The task here is to find, among 9 crystals of space group R-3m, a crystal whose effective electron mass is 0.437 mₑ within 0.009 mₑ. Each candidate is calculated in turn with r2SCAN in the unnamed plane-wave code. The following table gives the minimum direct gap for each candidate. All values come from earlier calculations.

| candidate | minimum direct gap (eV) |
|---|---|
| MgZnSe2 | 1.205 |
| Cs2Sn2O3 | 1.297 |
| KInSe2 | 1.854 |
| Cs2Pb2O3 | 1.636 |
| YSc2Ga2N5 | 1.970 |
| Cs2Ge2O3 | 1.450 |
| Cs3K2AgSb2 | 1.829 |
| Ba3Ta2O8 | 5.283 |
| GaAgO2 | 2.318 |

The search is guided by a trend seen in earlier results for crystals of space group R-3m, namely that those with a larger minimum direct gap mostly also have a larger effective electron mass.

1. Our first calculation is for Cs3K2AgSb2, and the result is 0.213 mₑ.
2. The result lies below the target, and we therefore turn to a crystal with a larger minimum direct gap: Ba3Ta2O8, whose minimum direct gap is 5.283 eV. It gives 0.440 mₑ.

This crystal therefore meets the target of 0.437 mₑ within the tolerance, and the search ends after two runs.